# Screening crystals of three elements for a target elastic constant C33

We have 11 crystals of three elements and want the one whose elastic constant C33 is 148.62 GPa, give or take 10.00 GPa. Each candidate is calculated separately with BLYP in SIESTA. Earlier calculations give the following mean nearest-neighbour distances for the candidates:

| candidate | structure | mean nearest-neighbour distance (Å) |
|---|---|---|
| ZrRuC | P-62m | 2.423 |
| Li4CdP2 | R-3m | 2.552 |
| CaZrP2 | R-3m | 2.767 |
| MgZrN2 | P3m1 | 2.125 |
| Al4AsP3 | R3m | 2.433 |
| MgTiN2 | P3m1 | 2.057 |
| Cs2IF | P4/mbm | 3.177 |
| CaZrSb2 | R-3m | 3.060 |
| Sc2PBr3 | P4/mmm | 2.702 |
| Cs2HI | P4/mbm | 3.343 |
| Sc2PI3 | P4/mmm | 2.884 |

Looking at earlier results for crystals of three elements, the ones with a larger mean nearest-neighbour distance mostly show a lower elastic constant C33, so the mean nearest-neighbour distance serves as a guide in the choice.

The calculation for MgZrN2, the first candidate, gives 303.67 GPa. Too high. A larger mean nearest-neighbour distance should help, so Sc2PBr3 is next, with a mean nearest-neighbour distance of 2.702 Å, and it gives 145.38 GPa. So this crystal is the one, found after two runs.